**Biaxial strain in the (0001) plane as a handle on the maximum zone-centre phonon frequency without LO shift of ZrHfSe2S2 (P-3m1)**

Task: find the biaxial strain in the (0001) plane at which the maximum zone-centre phonon frequency without LO shift of ZrHfSe2S2 (P-3m1) reaches 307.7 cm⁻¹, within 1.0 cm⁻¹. Each trial is a PBE+D3(BJ) calculation in GPAW. The settings that can be run are -2, -1, 0, +1 and +2 %, and nothing in between.

Starting at 0 %, the result is 318.7 cm⁻¹.

At this point the result is too high, but one run cannot show the direction. A second run at +1 % yields 313.1 cm⁻¹.

A straight line through the last two runs reaches the target at about +2.0 %. The nearest available setting is +2 %, which gives 307.3 cm⁻¹.

This result lies within the tolerance, and the search ends here.

In the table that follows, the runs described above are given in the same order as they were run.

```
strain (%)	max. phonon at Γ, no LO shift (cm⁻¹)
0	318.7
1	313.1
2	307.3
```